### A screen of crystals that contain selenium by density

The question addressed here is which of 11 crystals that contain selenium reaches a density of 6.192 g/cm³, allowing a deviation of 0.100 g/cm³. Candidates were calculated singly with PBE+D3(BJ) in GPAW 26.7.0.

The table below lists the mean atomic mass of each candidate, which is already known.

| candidate | structure | mean atomic mass (u) |
|---|---|---|
| NbBiTe3Se | Pmn2_1 | 127.3 |
| In8Te3Se3S2 | P3m1 | 100.1 |
| TaMoTeSe3 | P3m1 | 106.9 |
| Ga8TeSe7 | P3m1 | 77.4 |
| ZrTiTe2Se2 | P2/m | 92.0 |
| Ga2SeS | P3m1 | 62.6 |
| Hf4Se7S | Cm | 108.2 |
| PtSnSe3S | P3m1 | 97.1 |
| GaIn3Se4 | P3m1 | 91.3 |
| VWMo2Se8 | P-6m2 | 88.2 |
| ReWTe2Se2 | P3m1 | 130.5 |

Earlier results for crystals that contain selenium show that those with a higher mean atomic mass mostly have a higher density. This tendency guides the choice of the next candidate.

1. The first candidate is Ga8TeSe7, whose density comes out as 5.084 g/cm³.
2. To raise the result, a candidate with a higher mean atomic mass is needed. GaIn3Se4, at 91.3 u, gives 5.409 g/cm³.
3. Linear estimate from the last two results: a mean atomic mass of about 124.8 u. The closest remaining candidate is NbBiTe3Se, at 127.3 u. It gives 7.315 g/cm³.
4. Linear estimate from the last two points: target at a mean atomic mass of about 106.1 u. Closest remaining candidate: TaMoTeSe3, at 106.9 u. Result: 8.245 g/cm³.
5. The result for TaMoTeSe3 does not follow the expected trend and moves away from the target. The mean atomic mass is therefore only a partial guide, and further candidates are considered. As the result exceeds the target, the search moves to a lower mean atomic mass. The next candidate, ZrTiTe2Se2 (92.0 u), yields 6.214 g/cm³.

This is the crystal that was looked for, and the search concludes after five runs.